Searching crystals that contain sulfur for a target density

The task is to find, among 11 crystals that contain sulfur, a crystal whose density is 2.502 g/cm³ within 0.200 g/cm³. Calculations with PBE in the unnamed code treat one candidate after another. The table below gives the known mean atomic mass of every candidate.

\begin{tabular}{lr}
\hline
candidate & mean atomic mass (u) \\
\hline
Be2CdS (Fmmm) & 40.62 \\
Ta3S4 (R-3m) & 95.87 \\
RbY2S2 (P4/mmm) & 65.48 \\
HfWS4 (P6/mmm) & 81.76 \\
BeS2 (Pn-3m) & 24.38 \\
Zr2HfS6 (R-3) & 61.48 \\
Ta3S4 (C2/m) & 95.87 \\
Mg3ZnS4 (P4/mmm) & 33.32 \\
CuS3 (Cu3Au type) & 39.93 \\
Cd7S (P-3m1) & 102.37 \\
TeS2F2 (P6/mmm) & 45.94 \\
\hline
\end{tabular}

Previous work on crystals that contain sulfur shows that their mean atomic masses and densities mostly increase together, which guides the selection.

For CuS3, calculated first, the result is 4.197 g/cm³. Since the value exceeds the target, BeS2 follows, with a lower mean atomic mass of 24.38 u. It yields 2.362 g/cm³. With a value this close to the target of 2.502 g/cm³, this crystal is the answer, found after two runs.